For Hf2GeN4 (I-42d), we searched for the strain along [001] under uniaxial stress at which the transverse strain equals 0.704 % to within 0.070 %, using PET-OMAD-S+D3(BJ) as implemented in UPET. The setting can take only the values -2.4, -1.2, +1.2 and +2.4 %, and no other values were available for the calculations.

A first run at −1.2 % gives 0.359 %. At this point the value is too low. It is known that a crystal that is stretched in one direction usually shrinks across it. Following this, we chose −2.4 %, which gives 0.714 %. At −2.4 %, the result of 0.714 % lies within the tolerance, and the search ends after two runs.